A lattice parameter a of 3.81 Å, within 0.01 Å, was sought for CoNiIrSi6 (I4mm) by varying the pressure. All runs were performed with PBE in VASP. Results can be obtained at 0, 3, 6 and 12 GPa, and at no other settings.

Initially, a value of 3.76 Å was obtained at 12 GPa. Because pressure usually shortens the lattice parameters, a value that is too low indicates on which side the next setting should lie. Accordingly, 3 GPa was tried, with a result of 3.84 Å.

A linear estimate from the last two runs places the target near 6.4 GPa. The run was made at 6 GPa, the closest setting available, and gave 3.81 Å. This result is within the tolerance, so the search was concluded.

The runs described above are listed in the following table in the order in which they were performed.

```
pressure (GPa)  a (Å)
12               3.76
3                3.84
6                3.81
```